### Searching crystals of space group I-4m2 for a target minimum optical phonon frequency

I look among 12 crystals of space group I-4m2 for one with a minimum optical phonon frequency of 43.9 cm⁻¹ within 5.0 cm⁻¹, calculating each candidate in turn with PBE in VASP 6.6.1. Earlier calculations provide the mean nearest-neighbour distance for each candidate, as follows.

| candidate | mean nearest-neighbour distance (Å) |
|---|---|
| Cd5Te2S3 | 2.667 |
| YTaSi2O8 | 1.732 |
| GeSnO4 | 1.946 |
| YNbSi2O8 | 1.732 |
| Mg5TeSe2S2 | 2.561 |
| MgCd4TeS4 | 2.578 |
| MgZn2SeS2 | 2.411 |
| Al3Sb2P | 2.564 |
| Hg5Se3S2 | 2.653 |
| AlGa2As2N | 2.275 |
| ZrGeO4 | 1.952 |
| ScNbSi2O8 | 1.714 |

Among crystals of space group I-4m2, those with a larger mean nearest-neighbour distance have mostly shown a lower minimum optical phonon frequency in earlier results. I relied on this when selecting candidates. Starting with AlGa2As2N, I obtain a minimum optical phonon frequency of 76.0 cm⁻¹. Too high, so next comes Mg5TeSe2S2 with a larger mean nearest-neighbour distance of 2.561 Å, giving 46.9 cm⁻¹. It matches the target of 43.9 cm⁻¹, so the search ends with this crystal.